Looking through films with (010) faces for a wanted electron affinity

Search over 8 films with (010) faces for an electron affinity of 4.246 eV, to within 0.070 eV. Calculations: vdW-DF2 in SIESTA, one crystal at a time. Structures were relaxed beforehand with PBEsol.

Previously calculated band gap per candidate:

| candidate | crystal structure | film | band gap (eV) |
|---|---|---|---|
| KIO3(010) | P2_1/m | 6.4 Å | 3.8 |
| Ge3Sn(010) | P2_1/m | 4.1 Å, H-capped | 2.5 |
| Pb2O3(010) | Cmcm | 16.6 Å | 1.1 |
| GaInN2(010) | Cm | 8.4 Å | 0.8 |
| CaCdS2O8(010) | Amm2 | 10.4 Å | 3.6 |
| PdSeS(010) | P2_1/c | 5.7 Å | 0.6 |
| NaLiY2Se4(010) | C2/m | 6.1 Å | 1.1 |
| YTaO4(010) | P2/c | 10.8 Å | 4.1 |

Past results for films with (010) faces: where the band gap is larger, the electron affinity is mostly smaller. Choosing candidates on that basis.

First candidate: Ge3Sn(010), electron affinity 3.162 eV.

The value is too low, so the next pick has a smaller band gap. GaInN2(010), with 0.8 eV, gives 4.939 eV.

Too high, so next a crystal with a larger band gap: Pb2O3(010) (band gap 1.1 eV), which gives 4.253 eV.

This crystal meets the target of 4.246 eV. Search ended after three runs.